Search over strain along [1-100] under uniaxial stress for HfTiN2 (P3m1). Target density: 10.244 g/cm³ within 0.005 g/cm³. Each run is a PBEsol calculation in VASP. Calculations can be done for -1, -0.5, 0, +0.5 and +1 % and for no other settings.

The first run is at -0.5 %. It gives 10.216 g/cm³.

The value so far is too low. It is known that stretching a crystal usually lowers its density. So the next setting is -1 %. It gives 10.241 g/cm³. This is close enough. The search is complete after two runs.